**Screening crystals of space group P-4m2 for a target band gap**

Which of 11 crystals of space group P-4m2 has a band gap of 1.215 eV, within 0.050 eV? The band gap is calculated with LDA (VWN) in FLEUR MaX-R8.1, one candidate at a time. Geometries come from a prior relaxation with r2SCAN.

The mean atomic mass of each candidate is already known:

| candidate | mean atomic mass (u) |
|---|---|
| Hg2SeS | 128 |
| Ga2BiSb | 118 |
| GeSiC2 | 31 |
| Cd2SeS | 84 |
| GaInP2 | 62 |
| In2AsP | 84 |
| GaBAs2 | 58 |
| GaInAs2 | 84 |
| ScInN2 | 47 |
| LuYNi2Sb2 | 104 |
| GaInSb2 | 107 |

Among crystals of space group P-4m2, those with a higher mean atomic mass have mostly had a smaller band gap in earlier results, and the choice of candidates follows this. First candidate: Ga2BiSb, giving 0.000 eV. The result is too low, so ScInN2 follows, with a lower mean atomic mass of 47 u. It yields 1.221 eV. The result is within the tolerance, and this crystal is the one sought.